## A hunt through crystals that contain gallium for a given effective electron mass

The search covers 9 crystals that contain gallium. The goal is an effective electron mass of 0.28 mₑ, within 0.01 mₑ. One by one, candidates get a PBEsol+D3(BJ) calculation in SIESTA. Earlier calculations give the minimum direct gap of each candidate. The table lists them.

| candidate | minimum direct gap (eV) |
|---|---|
| Al4GaAs3N2 (I-4m2) | 1.075 |
| GaIn3P4 (R3m) | 0.645 |
| LuAlGa2O6 (Cm) | 2.754 |
| GaInSe2 (R3m) | 0.314 |
| AlGa6Sb2As5 (Cm) | 0.343 |
| Al4GaSb2As3 (I-4m2) | 0.734 |
| Ga3AlAs4 (I-42m) | 1.028 |
| Ga5As2P3 (R3m) | 1.238 |
| LiGaO2 (P4/mmm) | 1.014 |

Among crystals that contain gallium, a larger minimum direct gap mostly goes with a larger effective electron mass, according to earlier results. The search uses this to pick the next candidate.

For GaInSe2, the first candidate, the effective electron mass is 0.06 mₑ. Too low. LuAlGa2O6 has a larger minimum direct gap, namely 2.754 eV, so it comes next. It gives 0.31 mₑ. To bring the value down, we need a smaller minimum direct gap. Ga5As2P3 has 1.238 eV and gives 0.19 mₑ. The search has not found the crystal it was after. Its minimum direct gap should be between 1.238 eV and 2.754 eV, judging by the results so far and by the rule that steered the search. None of the candidates not yet tried lies there. The nearest result was for LuAlGa2O6, at 0.31 mₑ.